## Search among crystals that contain manganese for a target volume per atom

We searched 8 crystals that contain manganese for one with a volume per atom of 13.59 Å³ (within 0.20 Å³). Candidates were calculated one after another with AM05 in Quantum ESPRESSO.

Each candidate's mean atomic mass was available before the search:

| candidate | structure | mean atomic mass (u) |
|---|---|---|
| NbMn2Al | Heusler | 57.44 |
| MnTe | NiAs type | 91.27 |
| MnZn | CsCl type | 60.16 |
| MnPd | CsCl type | 80.68 |
| MnHg | CsCl type | 127.76 |
| Ba2MnWO6 | Fm-3m | 60.94 |
| MnNi3 | Cu3Au type | 57.75 |
| MnAu | CsCl type | 125.95 |

We used a trend from earlier results for crystals that contain manganese: those with a higher mean atomic mass mostly have a larger volume per atom. The search began with MnTe. Its volume per atom was 21.62 Å³. Too high. The next candidate, MnNi3, had a lower mean atomic mass of 57.75 u and came out at 10.62 Å³. Joining the last two results by a straight line gave a mean atomic mass of about 66.80 u. We took Ba2MnWO6, the nearest remaining candidate at 60.94 u, and got 13.64 Å³. This crystal met 13.59 Å³, which ended the search after three runs.